AgGaS2 (I-42d): the thickness of a film with (110) faces that gives the wanted band gap

The thickness of a film with (110) faces at which the band gap of AgGaS2 (I-42d) reaches 1.587 eV, within 0.050 eV, is sought by calculations with PBEsol in Quantum ESPRESSO. No settings other than 4, 8, 12 and 16 Å were considered in the runs.

A first run at 8 Å gives 1.734 eV. Too high a value is obtained, so a second run is made at 16 Å to establish the direction. The result is 1.424 eV. The target is enclosed by the runs at 8 Å and 16 Å. The setting 12 Å, between them, is therefore tried, giving 1.602 eV. With this, the tolerance is satisfied. In total, three runs were made.